### La3NbO7 (Cmcm): setting the mean nearest-neighbour distance with the share of La replaced by Y

The question here is at which share of La replaced by Y the mean nearest-neighbour distance of La3NbO7 (Cmcm) reaches 2.0608 Å, within 0.0030 Å. We answer it with LDA calculations in GPAW. The available settings are limited to 0, 33.3, 50, 83.3 and 100 %.

Our first try is at 0 %, which gives 2.1298 Å.

The value from the first run, made at one end of the range of settings, is too high. The remaining candidates all lie on one side of it. Taking 50 % next, we get 2.0830 Å.

From a straight line through the previous two runs, the estimate is about 74 %. The next run is at 83.3 %, as near to it as we can get, giving 2.0608 Å.

That meets the target: at 83.3 % the value is 2.0608 Å, close enough to 2.0608 Å, after three runs in total.